At what biaxial strain in the (001) plane does the density of Ta3V3B8 (Cm) come to 10.12 g/cm³, within 0.02 g/cm³? To find out, we ran r2SCAN calculations in VASP at several settings. The calculations can only be carried out at -3.6, -2.4, -1.2 and 0 %, so the answer has to come from among these settings.

The search begins at -1.2 %, where the value is 9.97 g/cm³.
Our current value is too low. Physics points the way here: stretching a crystal usually lowers its density. Following that, we moved to -2.4 % and obtained 10.13 g/cm³.
With that, the result sits within the tolerance of the target, and the search closes after two runs.
By interpolation between the runs, exactly 10.12 g/cm³ corresponds to about -2.32 %.